Here the biaxial strain in the (001) plane is varied until the volume per atom of Y2Mn2O7 (Fd-3m) comes to 11.07 Å³, allowing 0.02 Å³ either way. Each run is a PBEsol calculation in VASP 6.6.1. Only the following settings can be run: -1.5, -0.75, 0, +0.75 and +1.5 %.

Starting at 0 %, the calculation gives 10.88 Å³. So far the result is too low, and because stretching a crystal usually gives it more volume, the search moves to +0.75 %. That run gives 10.98 Å³. The linear estimate from the last two runs is about +1.43 %. The nearest setting I can use is +1.5 %, and it gives 11.08 Å³. So +1.5 % does the job, giving 11.08 Å³. That took three runs altogether.